Search for the pressure that yields a specified density of states near the Fermi level in K2PbClF6 (Fm-3m)

The aim is to identify the pressure for which the density of states near the Fermi level of K2PbClF6 (Fm-3m) equals 0.86 states/eV per atom to within 0.01 states/eV per atom. This is addressed by calculations with VASP at the r2SCAN level. Runs are possible at 0, 0.5, 1 and 2 GPa only, and no other settings were considered.

At 1 GPa, a value of 0.81 states/eV per atom is obtained. As the value is too low and one run gives no indication of the direction to take, the calculation is repeated at 0.5 GPa, yielding 0.83 states/eV per atom.

A straight line through the last two results reaches the target at about -0.25 GPa. The nearest available setting, 0 GPa, gives 0.86 states/eV per atom. Since the deviation from 0.86 states/eV per atom is within the tolerance, this setting was accepted and the search was terminated after three runs.